The band gap of crystals of space group Amm2: a targeted search

The aim is to find, among 10 crystals of space group Amm2, a crystal whose band gap is 3.5 eV to within 0.1 eV. Candidates were calculated one after another using SCAN in VASP 6.6.1. Before these calculations, all structures were relaxed with rev-vdW-DF2. For every candidate, the mean atomic mass is known beforehand and given below.

\begin{tabular}{lr}
\hline
candidate & mean atomic mass (u) \\
\hline
Sn6SeS5 & 79.3 \\
SnPbAsF & 105.0 \\
SnPbSbH & 112.2 \\
SnPbSbCl & 120.8 \\
AlB7N8 & 13.4 \\
Sn6SeO5 & 72.6 \\
CrWO6 & 41.5 \\
SnPbPF & 94.0 \\
CrTeO6 & 34.4 \\
SnPbNF & 89.7 \\
\hline
\end{tabular}

The selection is guided by earlier results for crystals of space group Amm2: in these, a higher mean atomic mass mostly goes with a smaller band gap. The first candidate is SnPbAsF, whose band gap comes out as 0.0 eV. As the result falls short of the target, the search moves to a lower mean atomic mass. The next candidate, AlB7N8 (13.4 u), yields 3.5 eV. Since the value is within the tolerance, this crystal is identified as the one sought, and no further candidates need to be examined.